For SrAlSiH (P3m1), which share of Sr replaced by Ba gives a lattice parameter a of 4.30 Å, within 0.01 Å? I find out by running PBEsol calculations in VASP. I can only run the calculations at 0, 33.3, 66.7 and 100 %, so the answer must be picked from these settings.

I begin with 66.7 %, which yields 4.27 Å.

Too low, but from one point I do not know which way to move. A second run at 0 % gives 4.21 Å.

Wrong direction. I therefore try 100 % on the opposite side, which gives 4.30 Å.

Close enough: the search finishes here, after three runs in total.